The lattice parameter c of RbLaO2 (R-3m) depends on the pressure. We look for the pressure at which it equals 19.049 Å, within 0.040 Å. All runs use PBEsol in VASP. Only the settings 0, 2.5, 5 and 7.5 GPa are available for the calculations.

A first calculation at 0 GPa yields 19.405 Å. We have a value that is too high. It is known that pressure usually shortens the lattice parameters. That points the search toward 2.5 GPa. With 2.5 GPa we obtain 19.074 Å. The result agrees with the target 19.049 Å within the tolerance. We stop after two runs.